**Matching a target work function within films that contain silicon**

The target is a work function of 4.8 eV, within 0.1 eV, among 12 films that contain silicon. We evaluate the candidates singly with LDA in VASP.

The following table collects the mean nearest-neighbour distance of the candidates, taken from earlier calculations.

```
candidate       crystal structure    film  mean nearest-neighbour distance (Å)
ZrVSi2(100)                Pmn2_1   5.5 Å                                 2.44
CoNi2Si6(100)                Immm   5.6 Å                                 2.28
Hf2Si(101)                 I4/mcm   8.0 Å                                 2.67
W2MoSi6(001)                 C222   6.6 Å                                 2.51
WMoSi4(100)                  C2/m  15.6 Å                                 2.55
CoNiSi4(001)                 C2/m   6.4 Å                                 2.27
WMo2Si6(001)                 C222  13.1 Å                                 2.50
PdPtSi2(010)               Pmn2_1  16.6 Å                                 2.40
Ru5Si3(100)                  Pbam  10.4 Å                                 2.38
Mg2PtSi(10-10)           P6_3/mmc   3.7 Å                                 2.37
Ni2SiGe(001)                 P2_1  13.7 Å                                 2.29
NiIr2Si6(100)                Immm   3.9 Å                                 2.31
```

Earlier work on films that contain silicon shows the work function mostly falling as the mean nearest-neighbour distance rises, so candidates with a larger mean nearest-neighbour distance are expected to have a smaller work function.

Our first calculation, on CoNiSi4(001), returns 5.2 eV. The result exceeds the target. We therefore pick Mg2PtSi(10-10), whose mean nearest-neighbour distance is larger at 2.37 Å, and obtain 3.5 eV. From a linear estimate, the target lies at a mean nearest-neighbour distance of about 2.29 Å. Among the candidates left, Ni2SiGe(001) is closest with 2.29 Å, giving 4.8 eV. This crystal meets 4.8 eV, and the search concludes.